Which pressure gives ZrHfAl4C5 (R3m) a lattice parameter a of 3.301 Å, within 0.002 Å? Runs with PET-OMAD-S in UPET 0.3.1 are carried out until this is settled. The setup permits calculations at 0, 1.5, 3, 4.5 and 6 GPa, and no other values can be chosen.

The run at 0 GPa serves as a starting point and gives 3.322 Å. It is known that pressure usually shortens the lattice parameters. With the present value too high, the search therefore continues with 3 GPa, and the result is 3.306 Å. A straight line through the last two runs reaches the target at about 3.9 GPa. The nearest available setting is 4.5 GPa, which gives 3.298 Å. Since 3 GPa and 4.5 GPa are neighbouring settings whose results bracket the target of 3.301 Å, and neither result is within the tolerance, no available setting satisfies the condition. The nearest result is 3.298 Å, obtained with 4.5 GPa. By linear interpolation the target corresponds to about 3.9 GPa.

The following table records each of the preceding runs, arranged in the order in which they were made.

| pressure (GPa) | a (Å) |
|---|---|
| 0 | 3.322 |
| 3 | 3.306 |
| 4.5 | 3.298 |